The goal is a crystal with a formation energy of -2.29 eV/atom, within 0.08 eV/atom, from among 14 crystals that contain barium. Each candidate is computed separately using PBE in VASP 6.6.1.

For each candidate, the volume per atom is already available from previous calculations.

| candidate | structure | volume per atom (Å³) |
|---|---|---|
| Ba2Hf2N3F3 | P-4m2 | 15.8 |
| Ba3HfTi2O9 | Amm2 | 13.7 |
| BaRuSnPbO6 | I-4 | 13.8 |
| BaSrTaInO6 | I4/mmm | 14.6 |
| Ba3Co4Ge16 | I4/mmm | 20.1 |
| BaSrReSnO6 | P3m1 | 21.0 |
| Ba2MnSnO6 | P-3m1 | 15.9 |
| BaHgO2 | R-3m | 25.0 |
| BaCaYAsO6 | F-43m | 13.6 |
| Ba2NbPbO6 | P4/mmm | 16.0 |
| Ba2CoNiO5 | P4/mmm | 13.7 |
| Ba2ScNbO6 | P4/mmm | 14.4 |
| Cs2BaTiS4 | P-3m1 | 30.3 |
| Ba2Au3Sb3O8 | R32 | 16.7 |

The choice is guided by earlier results for crystals that contain barium. In these, a larger volume per atom mostly accompanies a higher formation energy. Starting with Ba2ScNbO6, the result is -3.07 eV/atom. The value lies below the target. Next comes Ba3Co4Ge16, which has a larger volume per atom, namely 20.1 Å³, and gives -0.27 eV/atom. A linear estimate places the target at a volume per atom of about 16.0 Å³. Among those not yet calculated, Ba2NbPbO6 comes closest with 16.0 Å³. It yields -2.33 eV/atom. The result matches the target of -2.29 eV/atom within the tolerance. This crystal is the one looked for.